Calculations with PBE in VASP are used to find the pressure at which ScAl2InN4 (P3m1) has an electronic permittivity of 5.861, to within 0.006. At settings other than 0, 3, 6 and 9 GPa, no runs could be done.

The first run, at 6 GPa, gives 5.778. Too low so far, and with only one run the direction is not known. A second run at 3 GPa gives 5.817. The last two runs give a linear estimate of about -0.4 GPa. The nearest setting to this is 0 GPa, where the result is 5.865. The difference from the target is within the tolerance, and the search was complete after three runs.